The task is to find, among 11 crystals that contain zinc, one whose Debye temperature is 278 K to within 20 K. Each candidate is calculated in turn with PBE+D3(BJ) in SIESTA 5.4.2. Before starting, it helps to look at what is already known. The volume per atom of each candidate has been calculated before and is given below.

```
candidate,structure,volume per atom (Å³)
ZnSe,P6_222,20.3
MgZn6O7,Imm2,12.1
ZnIn4HgS8,F-43m,22.6
MgZn3Cd2O6,C2,13.5
ZnSiN2,R-3m,8.6
ZnGeN2,R-3m,9.7
Zn3Hg3Te2Se3S,P31m,27.5
ZnCdTe2,P3m1,31.9
ZnCdHgS3,P3m1,23.8
CdZnS2,P3m1,22.5
ZnSe,wurtzite,23.3
```

We can use what is known about crystals that contain zinc. In earlier results, those with a larger volume per atom mostly had a lower Debye temperature, and we choose the next candidate accordingly.

The first candidate is Zn3Hg3Te2Se3S, and its Debye temperature comes out as 173 K. That is too low, so we turn to a crystal with a smaller volume per atom: ZnSe (wurtzite), with 23.3 Å³. It gives 258 K. That is within the tolerance, so this crystal is the one we wanted.